The question here is which of 9 crystals that contain tantalum has a density of states near the Fermi level of 0.273 states/eV per atom, to within 0.020 states/eV per atom. We calculate the density of states near the Fermi level for one candidate at a time with r2SCAN in VASP 6.6.1. Before these calculations, all structures had been relaxed using PBE. The table below gives the mean atomic mass of each candidate, which is already known.

```
candidate          mean atomic mass (u)
TaNbN2 (Pmc2_1)                      75
TaNbW (P3m1)                        153
Ta6GaSn (P-6m2)                     159
MgTaOs2C4 (P4mm)                     79
TaO2 (rutile)                        71
TaCo6W (P-6m2)                       90
TiTaSiGe (Pmn2_1)                    82
TaNbRe2 (P2/m)                      162
HfTaSiGe (Pmn2_1)                   115
```

In earlier work on crystals that contain tantalum, the density of states near the Fermi level has generally been higher where the mean atomic mass is higher, so we pick candidates with that in mind.

We start with Ta6GaSn, which gives 1.061 states/eV per atom. This is above the target, so we move to a crystal with a lower mean atomic mass, namely TaNbN2 (75 u), which gives 0.275 states/eV per atom. This is the crystal we were looking for, so the search ends here.